Target: an effective hole mass of 1.58 mₑ for SiSn3O8 (Cmmm), within 0.01 mₑ. The pressure is varied, and each run is calculated with PBE in GPAW 26.7.0. Runs can be made at 0, 5, 10, 15 and 20 GPa and at no other settings.

We start at 20 GPa and obtain 1.45 mₑ. With the value of the first run too low at the extreme setting, the search can proceed in one direction only. It continues with 10 GPa, giving 1.51 mₑ. By linear estimate from the last two runs, the target lies at about -1.7 GPa. The run at 0 GPa, the nearest setting available, gives 1.58 mₑ. The result is within tolerance, which ends the search after three runs.